Using HSE03 in VASP 6.6.1, we determined the biaxial strain in the (001) plane required for the minimum direct gap of SiGeN2O (Cm) to equal 5.320 eV within 0.010 eV. The structures were not relaxed in this step but had already been optimised with PBE. Runs are available at -1.5, -1, -0.5 and 0 % and at no other settings.

We began at 0 %, which yielded 5.031 eV. The result at the limiting setting was too low, which left a single direction open for the search. The value obtained with -1 % was 5.221 eV. From a linear estimate through the last two runs, the target should be reached at roughly -1.52 %. At -1.5 %, the closest accessible setting, the value was 5.313 eV. With this value inside the tolerance, the search was concluded.